Calculations with HSE06@PBE in GPAW were used to find the biaxial strain in the (001) plane at which MgGeN2 (Pna2_1) attains a minimum direct gap of 4.061 eV, within 0.010 eV. The structures used had been relaxed beforehand with PBE. Calculations can be performed only at the following settings: -2.25, -1.5, -0.75 and 0 %.

The calculation at -2.25 %, the first of the series, gave 4.098 eV. Since the first run, at the outermost setting, gave too high a value, only one direction was left open. Accordingly, -1.5 % was examined next, and 4.058 eV was obtained.

With this, the target was reached to within the tolerance after two runs in total. Exactly 4.061 eV would be obtained at about -1.556 %, according to interpolation between the runs.